### Finding the number of layers that gives SnSe2 (CdI2 type) the wanted band gap

At which number of layers does the band gap of SnSe2 (CdI2 type) reach 0.51 eV, within 0.01 eV? I answer this question with PBE+D3(BJ) calculations in VASP. For this question, I am limited to 1, 2, 3 and 5 layers.

I start with a run at 1 layer and obtain 0.76 eV. Since I began at an extreme setting and the value was too high, every remaining candidate lies on one side of it. I therefore move to 3 layers and obtain 0.64 eV. The change was in the right direction, though not large enough. A run further on, at 5 layers, yields 0.51 eV. With this I have reached 0.51 eV within the tolerance, after three runs in all.